Runs with PBEsol in Quantum ESPRESSO were used to locate the pressure at which the mean nearest-neighbour distance of Si2N2O (Cmc2_1) equals 1.6641 Å to within 0.0009 Å. Runs are restricted to the following settings: 0, 4, 8 and 16 GPa.

I started at 16 GPa, which gives 1.6523 Å. So far the value is too low. The next setting follows from the fact that pressure usually brings the atoms closer together, which points to 8 GPa. Its result is 1.6593 Å. From the last two runs, a linear estimate lands at about 2.5 GPa. At 4 GPa, the closest setting available, the result is 1.6638 Å. The value is acceptably close to 1.6641 Å, so no further runs are needed.

Below is each run in turn, in the same order as in the text above.

```
pressure (GPa)  mean nearest-neighbour distance (Å)
16                                           1.6523
8                                            1.6593
4                                            1.6638
```